# Finding the biaxial strain in the (001) plane that gives ZrTiO4 (I-4m2) the wanted band gap

Goal: find the biaxial strain in the (001) plane at which the band gap of ZrTiO4 (I-4m2) is 2.09 eV, give or take 0.02 eV. The calculations are done with PBEsol in SIESTA 5.4.2. Only a fixed set of settings is available for runs, namely -1.6, -0.8, 0, +0.8 and +1.6 %.

Starting at 0 %, we get 2.23 eV. That is too high, and from one run we cannot tell which way to go, so the second run is at +0.8 %. It gives 2.15 eV. A straight line through the last two runs reaches the target at about +1.40 %. The nearest available setting is +1.6 %, which gives 2.09 eV. This falls inside the tolerance, so the search is finished.